The question is which biaxial strain in the (0001) plane brings the Fermi velocity of PdTe2 (CdI2 type) to 6.59 ×10⁵ m/s, within 0.01 ×10⁵ m/s. It is answered with r2SCAN in VASP. The data set covers -3, -2, -1 and 0 % and no other settings.

First run: at 0 %, 6.50 ×10⁵ m/s. The first run used a setting at one end of the range. Its result was too low. Only settings on one side are left. The next run uses -2 % and gives 6.59 ×10⁵ m/s. This is within the tolerance. The search ends here.